We look for the pressure at which CrPtTe4 (P2/m) has a lattice parameter c of 6.7612 Å, within 0.0100 Å, and run rev-vdW-DF2 calculations in VASP 6.6.1 to find it. The workflow accepts only 0, 2, 4 and 8 GPa as settings, so the answer has to come from this list.

We start at 0 GPa and get 6.8590 Å.

The current value is too high. Physics tells us that pressure usually shortens the lattice parameters. On that basis we pick 2 GPa next and get 6.8054 Å.

Fitting a straight line to the last two runs puts the target near 3.6 GPa. We take 4 GPa, the closest setting, which yields 6.7550 Å.

The result falls within the tolerance, and we stop after three runs.